Search over pressure for a given volume per atom of In5SbP2N2 (R3m)

This part of the data set records a search for the pressure that brings the volume per atom of In5SbP2N2 (R3m) to 21.797 Å³, to within 0.060 Å³, using calculations with PBEsol in VASP 6.6.1. Runs can be carried out at 0, 1, 2, 3 and 4 GPa and at no other settings.

The search begins at 0 GPa, where the result is 22.621 Å³. The value so far was too high, and since pressure lowers the volume per atom, the search moved to 1 GPa, which gave 22.312 Å³. Drawing a straight line through the two most recent results puts the target at about 2.7 GPa. The closest setting that can be used is 3 GPa, which gives 21.756 Å³. The result falls within the tolerance around the target 21.797 Å³, which ended the search after three runs.